## Which thickness of a film with (001) faces gives MnAu2 (I4/mmm) the required net spin moment per atom

The task is to find the thickness of a film with (001) faces at which the net spin moment per atom of MnAu2 (I4/mmm) reaches 1.449 μB, within 0.006 μB. PBE calculations in VASP provide the answer. These calculations use structures previously relaxed with PBEsol. The available runs cover 4.3, 8.6, 12.9 and 17.2 Å and no settings in between.

A first calculation at 4.3 Å returns 1.487 μB. The search opens at the extreme end of the range, and the result there is too high. That leaves settings on one side only. We run 12.9 Å next and obtain 1.378 μB.

Since the results at 4.3 Å and 12.9 Å bracket the target, we try 8.6 Å, which lies in between, and get 1.450 μB. That meets the target of 1.449 μB within the tolerance, and the search stops.